# Si2GeO6 (C222): setting the minimum direct gap by biaxial strain in the (100) plane

This brief seeks the biaxial strain in the (100) plane that brings the minimum direct gap of Si2GeO6 (C222) to 5.351 eV within 0.020 eV, using r2SCAN in the unnamed plane-wave code. No settings other than 0, +1.2, +2.4 and +3.6 % are available for calculation.

The first run, at 0 %, gives 5.475 eV.

Too high at the first, end-of-range setting. That leaves settings on one side only. The next, +2.4 %, gives 5.186 eV.

From the last two runs, a linear estimate places the target at roughly +1.0 %. The run at +1.2 %, the nearest setting, yields 5.346 eV.

The result is close enough to the target, and no further runs are needed.